## Dependence of the mean nearest-neighbour distance of Cu3Au (Cu3Au type) on the strain along [001] under uniaxial stress and search for a target value

For Cu3Au (Cu3Au type), the strain along [001] under uniaxial stress is sought at which a mean nearest-neighbour distance of 2.636 Å is obtained, with a tolerance of 0.002 Å. All runs were carried out with CHGNet 0.3.0 in the chgnet package. Runs are possible at 0, +1, +2 and +3 % only, and no other settings were considered.

The initial run is performed at 0 % and gives 2.668 Å. A value that was too high was obtained at the extreme setting used first, so that only one side of the range was left to be searched. The calculation with +1 % gave 2.656 Å. A linear estimate from the last two runs places the target at about +2.7 %. The calculation is therefore performed at +3 %, the closest available setting, and yields 2.635 Å. Since the deviation from 2.636 Å is within the tolerance, this setting was accepted and the search was terminated after three runs.